## Search among crystals of space group P4/mmm for a target formation energy

Which of 14 crystals of space group P4/mmm has a formation energy of -1.03 eV/atom, within 0.09 eV/atom? To answer this, we calculated the formation energy of the candidates one at a time, with MACE-MPA-0 in MACE 0.3.16. The table below lists the mean nearest-neighbour distance of the candidates, taken from calculations carried out earlier.

| candidate | mean nearest-neighbour distance (Å) |
|---|---|
| HfCo2Si | 2.498 |
| Co4Ni5Mo3 | 2.523 |
| Ba3CaSb2O | 2.842 |
| SrAl2PbO6 | 2.071 |
| Mg2SnPBr3 | 2.825 |
| Ti2GaAgO6 | 2.074 |
| Co2RhMo | 2.616 |
| ZnAlPt6 | 2.762 |
| LiFePt2 | 2.643 |
| TiGaCo2 | 2.537 |
| Na6BiAs | 3.178 |
| Ge3PbTeSe3 | 2.949 |
| Sr2ZrNbO6 | 2.225 |
| ZrHfMo2N4 | 2.203 |

Within crystals of space group P4/mmm, earlier results show the mean nearest-neighbour distance and the formation energy rising together for the most part, with a larger mean nearest-neighbour distance mostly meaning a higher formation energy, and this informed the order of the search.

1. The search opened with Ge3PbTeSe3, which gave -0.17 eV/atom.
2. The result was too high. We therefore chose a candidate with a smaller mean nearest-neighbour distance, LiFePt2 with 2.643 Å, and obtained -0.38 eV/atom.
3. This is too high, so we turned next to a crystal with a smaller mean nearest-neighbour distance, namely HfCo2Si, whose mean nearest-neighbour distance is 2.498 Å. It gave -0.48 eV/atom.
4. Since the value lay above the target, the next candidate was ZrHfMo2N4, which has a smaller mean nearest-neighbour distance of 2.203 Å, and its calculation returned -1.00 eV/atom.

The search therefore stopped with this crystal as the one being looked for.